At which biaxial strain in the (001) plane would the mean nearest-neighbour distance of Cu3SbTe4 (I-42m) come to 2.577 Å, within 0.001 Å? We answered this with PBEsol runs in GPAW. Only the settings 0, +1, +2 and +3 % were accessible to the calculations.

Starting at 0 %, we obtained 2.570 Å. The result so far was too low. It is known that stretching a crystal usually moves its atoms apart, so +2 % was chosen next and gave 2.584 Å. A straight line through the last two runs reached the target at about +1.0 %. The nearest available setting was +1 %, which gave 2.577 Å. This was within the tolerance, and the search ended after three runs.